A crystal with a work function of 5.2 eV within 0.1 eV is sought among 13 films with (110) faces. The calculations, performed one candidate at a time, employ PBEsol in VASP.

The following table gives the mean nearest-neighbour distance of the candidates, taken from previous calculations.

```
candidate       crystal structure                     film  mean nearest-neighbour distance (Å)
W3Mo2(110)                   C2/m                   12.6 Å                                 2.63
NiCu3Ru(110)                 I4mm                    7.1 Å                                 2.44
Al5Ni7Pt2(110)                  –  14 Å, Pt at the surface                                 2.43
Ni3Pd(110)                   Pmmm                    6.2 Å                                 2.44
AuSn4(110)                   Ccce                    5.7 Å                                 2.77
MoAs(110)                  I4_1md                    7.1 Å                                 2.45
BP(110)               zinc blende                    4.8 Å                                 1.92
AlSn2As3(110)                   –  12 Å, Al at the surface                                 2.65
TiTa2(110)                      –  14 Å, Ti at the surface                                 2.74
VNi2(110)                    Immm                   10.2 Å                                 2.43
CdCoIrSi(110)                P4mm                    8.0 Å                                 2.44
LiGaPd2(110)              Heusler                    6.3 Å                                 2.52
HgPtSn(110)          half-Heusler                    4.5 Å                                 2.72
```

Among films with (110) faces, previous calculations indicate that a larger mean nearest-neighbour distance generally accompanies a smaller work function, and the selection is made accordingly. We begin with AuSn4(110), for which the work function comes out as 4.3 eV. The value lies below the target. The next candidate, Al5Ni7Pt2(110), has a smaller mean nearest-neighbour distance of 2.43 Å and gives 5.3 eV. Accordingly, this is the crystal in question, and the search ends here.